### A target maximum zone-centre phonon frequency without LO shift among crystals of three elements

Among 14 crystals of three elements, a crystal with a maximum zone-centre phonon frequency without LO shift of 262.64 cm⁻¹ within 20.00 cm⁻¹ is sought. The maximum zone-centre phonon frequency without LO shift is calculated for one candidate at a time, with PBEsol in VASP 6.6.1. The table below lists the volume per atom of each candidate, taken from earlier calculations.

| candidate | structure | volume per atom (Å³) |
|---|---|---|
| YScN2 | R3m | 16.009 |
| YHfN2 | R-3m | 12.570 |
| InCuAg2 | I4/mmm | 16.418 |
| TiNb3O8 | P-43m | 10.179 |
| Ga3InP4 | I-42m | 21.299 |
| HfNbGe2 | P4/mmm | 18.389 |
| AlCoNi | half-Heusler | 13.301 |
| TiBiO3 | R-3c | 11.907 |
| BaBe2As2 | I4/mmm | 19.151 |
| MgAgAs | half-Heusler | 19.836 |
| YGaN2 | P4/mmm | 12.434 |
| GeCS4 | I-4 | 19.042 |
| Sc3HfN4 | Pm-3m | 11.153 |
| Ac2ZnSn | Heusler | 30.800 |

A trend is known from earlier results for crystals of three elements: a larger volume per atom mostly goes with a lower maximum zone-centre phonon frequency without LO shift. It is applied here to guide the choice. A value of 552.76 cm⁻¹ is calculated for the first candidate, YGaN2. A larger volume per atom is sought because the last value is too high. The candidate MgAgAs (19.836 Å³) is taken and gives 206.11 cm⁻¹. By linear estimate, the target corresponds to a volume per atom of about 18.629 Å³. The next candidate is therefore HfNbGe2, whose volume per atom is 18.389 Å³. It gives 256.08 cm⁻¹. The crystal sought is thereby found, and no further candidates are examined.